So, for InSiTe3 (single layer), we're looking for the biaxial strain in its plane where the mean nearest-neighbour distance comes out at 2.5989 Å, within 0.0020 Å. Each run is an r2SCAN calculation in VASP. Here the choice is fixed in advance: a run is possible at -3, -1.5, 0, +1.5 and +3 % and at no other setting.

First we try +1.5 %, which gives 2.5865 Å. We are too low at this point. The physics helps here: stretching a crystal usually moves its atoms apart. So we move to +3 %, and that gives 2.5991 Å. Here the result is inside the tolerance, and the search is done after two runs.